# Tuning the maximum atomic spin moment of Mn3AlC (Pm-3m) by pressure

This search varies the pressure for Mn3AlC (Pm-3m). The target is a maximum atomic spin moment of 1.407 μB, give or take 0.005 μB. The calculations use RPBE in VASP 6.6.1. The runs are limited to 0, 2.5, 5 and 10 GPa.

The first run, at 0 GPa, gives 1.437 μB. The first run sat at the edge of the available settings. Its value came out too high. All remaining candidates lie on one side, and 2.5 GPa is next. It yields 1.406 μB. This falls within the tolerance of the target value, 1.407 μB. The search ends after two runs.